### Control of band gap in SiGe (I-4m2) by strain along [110] under uniaxial stress

Problem: determine the strain along [110] under uniaxial stress that gives SiGe (I-4m2) a band gap of 0.64 eV ± 0.01 eV. Method: r2SCAN, as run in GPAW 26.7.0. The setting can take only the values 0, +1, +2 and +3 %, and each run uses one of these.

The search starts at 0 %. The result there is 0.68 eV. An extreme setting was used first, and the value it produced is above the target. Because no setting lies further out, the search proceeds inward to +1 %, which gives 0.62 eV. No setting meets the target. The target of 0.64 eV lies between the results for 0 % and +1 %, which are neighbouring settings, but neither result is within the tolerance. The closest is +1 %, with 0.62 eV. A straight line between the two results reaches 0.64 eV at about +0.7 %.